Which of the films that contain tellurium comes closest to the wanted ionisation energy

This page tracks a search through 11 films that contain tellurium for an ionisation energy of 4.689 eV within 0.040 eV, with each candidate calculated separately in the unnamed plane-wave code at the r2SCAN level. Before these calculations, all structures were relaxed with PBE.

From previous calculations we already know the band gap of each candidate. These values are listed here.

\begin{tabular}{lrrr}
\hline
candidate & crystal structure & film & band gap (eV) \\
\hline
GeSn2Te2Se(11-20) & P3m1 & 8.7 Å & 0.897 \\
AlAgTe2(11-20) & R-3m & 4.1 Å & 2.508 \\
HgTe(10-10) & P3\_221 & 13.7 Å & 0.959 \\
PdTe2(001) & Pa-3 & 6.8 Å & 0.267 \\
Cd2HgTe2Se(010) & Imm2 & 6.9 Å & 1.365 \\
Pb4TeSeS2(11-20) & R3m & 6.6 Å & 0.871 \\
Ge2BiSbTe5(010) & Cm & 12.3 Å & 0.658 \\
Sn4PbTe2S3(11-20) & R3m & 6.5 Å & 0.594 \\
PtTeSe(11-20) & P3m1 & 3.9 Å & 0.662 \\
CdSnTe3(11-20) & R3m & 8.9 Å & 0.960 \\
Cd6TeSe2S3(10-10) & P31m & 13.0 Å & 1.672 \\
\hline
\end{tabular}

Among films that contain tellurium, a larger band gap has mostly gone together with a higher ionisation energy in earlier results. We use this to choose the next candidate.

1. A first calculation for CdSnTe3(11-20) gives an ionisation energy of 5.003 eV.
2. Because the result is too high, we choose Sn4PbTe2S3(11-20) next, whose band gap of 0.594 eV is smaller. Its value is 4.479 eV.
3. From a straight line through the previous two points, the target should correspond to a band gap near 0.741 eV. PtTeSe(11-20), with 0.662 eV, is the closest candidate left and comes out at 4.865 eV.
4. That is too high, so a crystal with a smaller band gap is next: Ge2BiSbTe5(010), whose band gap is 0.658 eV. It gives 4.709 eV.

This is the crystal we were looking for, so the search ends here, after four runs.